**RbBr (rock salt): matching a target Poisson's ratio by varying the share of Rb replaced by Ag**

We searched for the share of Rb replaced by Ag that gave RbBr (rock salt) a Poisson's ratio of 0.337, within 0.006. The calculations used PBEsol in Quantum ESPRESSO. Runs were possible only at 0, 25, 50, 75 and 100 %.

At 100 %, the first run gave 0.406. The first run had used the setting at one end of the range. Its result was too high. Only settings on one side were left. The next was 75 %. It gave 0.369. We drew a straight line through the last two results. It hit the target near 53 %. We ran the closest setting, 50 %, and got 0.341. With 0.341 at 50 %, the target was met. In total we made three runs.